### Which of the crystals that contain rubidium has the mean nearest-neighbour distance we are after?

This example shows how to search 12 crystals that contain rubidium for a mean nearest-neighbour distance of 2.6721 Å, to within 0.0400 Å, by calculating the mean nearest-neighbour distance of one candidate at a time with PBE in GPAW.

We can make use of the mean atomic mass, which is known for every candidate and given in this table.

```
candidate,structure,mean atomic mass (u)
Rb5Hg3,P3m1,128.6
Rb4CuPBr3,P-6m2,75.1
RbMg2AsS,I-4m2,48.2
Rb2Sr2I3Cl3,Pmmm,83.3
Cs3RbGa4S8,C2,63.7
Rb2KScH6,Fm-3m,26.1
RbSnIBr2,P4/mmm,98.2
Rb2Al2SO3,R-3m,38.1
RbGeI3,P2_1/m,107.8
RbHgBr3,cubic perovskite,105.2
RbHg4As3,P4/mmm,139.1
CsRbLu2Se4,C2/m,110.5
```

Among crystals that contain rubidium, a higher mean atomic mass has mostly gone with a larger mean nearest-neighbour distance in earlier results, and this helps us decide what to try next. We begin with Rb2Sr2I3Cl3, which gives a mean nearest-neighbour distance of 3.2153 Å. The result is above the target, so the next candidate should have a lower mean atomic mass. We choose Rb2Al2SO3, with 38.1 u, and get 2.2323 Å. The last two results define a straight line that reaches the target at a mean atomic mass of about 58.3 u. Cs3RbGa4S8, with 63.7 u, is the closest of the remaining crystals, and it gives 2.6610 Å. This is within the tolerance, so this crystal is the one we were looking for.